Biaxial strain in the (0001) plane as a control on the minimum direct gap of BaTiO3 (P6_3/mmc)

For BaTiO3 (P6_3/mmc), we search for the biaxial strain in the (0001) plane that yields a minimum direct gap of 1.95 eV within 0.01 eV, running PBE calculations in Quantum ESPRESSO. We restrict the runs to -3, -2, -1 and 0 %, and no intermediate settings are computed.

The first run, at 0 %, gives 1.81 eV. With the first run at the edge of the range and its value too low, every remaining candidate lies on one side. The search turns to -1 % and obtains 1.87 eV. The two most recent runs define a straight line that meets the target at about -2.3 %. The run at -2 %, the nearest available setting, gives 1.93 eV. We continue in the same direction to -3 %, since the last step did not go far enough. It gives 1.95 eV. This is within the tolerance of the target value, so the search ends.